For LuGa2InO6 (R3), the biaxial strain in the (0001) plane is sought that gives a minimum direct gap of 2.32 eV, with a tolerance of 0.03 eV. All runs use PBEsol+D3 in SIESTA. Before these calculations, all structures were relaxed with PBEsol. No setting other than -1.6, -0.8, 0, +0.8 and +1.6 % can be used in the runs.

An initial run at −0.8 % returns 2.55 eV. The result lies above the target. A single run cannot indicate the direction of change, so a second is made at 0 %, returning 2.49 eV. Estimate (straight line through the last two runs): about +2.27 %. Next run at +1.6 %, nearest available. Result: 2.26 eV. The target therefore lies between the results at 0 % and +1.6 %, so the next run is at +0.8 %, between the two. It gives 2.40 eV. The search ends without a match. Settings +0.8 % and +1.6 % are adjacent, and their results bracket the target of 2.32 eV, yet both fall outside the tolerance. The closest is +1.6 %, giving 2.26 eV. Linear interpolation between them places the target at about +1.26 %.